The question is at which pressure the volume per atom of Ta2NbVN4 (P3m1) reaches 11.915 Å³, within 0.010 Å³. Calculations with PET-OMAD-S in UPET are used to answer it. Only the settings 0, 1.5, 3, 4.5 and 6 GPa were available for the calculations.

At 0 GPa, the result was 12.204 Å³. It is known that pressure lowers the volume per atom. As the present value is too high, the search moved to 1.5 GPa, which gave 12.128 Å³. The last two results, joined by a straight line, indicate roughly 5.7 GPa. At 6 GPa, the closest setting, the result was 11.910 Å³. The target is thus met within the tolerance, and the search concludes.